**Which of the crystals of three elements has the wanted minimum direct gap**

Which of 10 crystals of three elements gives a minimum direct gap of 3.069 eV? We accept results within 0.100 eV. Calculations use AM05 in VASP, one candidate at a time. The crystal structures were relaxed beforehand with PBEsol. Known values of mean atomic mass for the candidates:

| candidate | mean atomic mass (u) |
|---|---|
| CdPb2Te3 (C2) | 151.60 |
| Ge2SiN4 (Pm) | 32.77 |
| Ga3PO7 (R3m) | 32.01 |
| AlBiO3 (R3c) | 56.79 |
| Si5GeN8 (Cc) | 23.22 |
| MgN2O6 (Pa-3) | 16.48 |
| MgHfO3 (I4/mcm) | 50.16 |
| BaPb2S3 (P-3m1) | 107.98 |
| ZrTiO4 (C2/m) | 33.85 |
| YTaO4 (P-4m2) | 55.64 |

We pick candidates using earlier results for crystals of three elements. In that group, a higher mean atomic mass mostly means a smaller minimum direct gap. The first candidate is Si5GeN8. Its minimum direct gap comes out as 4.224 eV. Too high. We move to a higher mean atomic mass and try AlBiO3 (56.79 u). The result is 3.009 eV. With 3.009 eV, AlBiO3 is close enough to 3.069 eV. We stop here after two runs.